### The biaxial strain in the (001) plane needed for a target mean nearest-neighbour distance in LaB6 (Pm-3m)

This search looks for the biaxial strain in the (001) plane at which the mean nearest-neighbour distance of LaB6 (Pm-3m) hits 1.847 Å to within 0.002 Å, using PBEsol as implemented in Quantum ESPRESSO. Only -2.4, -1.6, -0.8 and 0 % are available as settings for a run.

The first run, at -2.4 %, gives 1.813 Å. Our last value was too low, and since stretching a crystal usually moves its atoms apart, we know where to look next. The run at -0.8 % gives 1.836 Å. Drawing a straight line through the last two points puts the target near -0.03 %. So we go to 0 %, which gives 1.847 Å. This is within the tolerance, and the search is complete after three runs.